Using PBE in VASP, the thickness of a film with (110) faces was adjusted from run to run to bring the electron affinity of LiCl (rock salt) to 1.596 eV, within 0.010 eV. The crystal structures had been relaxed beforehand with r2SCAN, not with the method used for these calculations. The available settings are limited to 3.6, 8.9, 14.3 and 19.7 Å.

Run 1 is at 19.7 Å and gives 1.533 eV.
An undershoot at the very first run, which used the outermost setting, leaves a single direction open. Moving one step in that direction, to 8.9 Å, gives 1.599 eV.
This meets the target within the tolerance, and the search finished after two runs.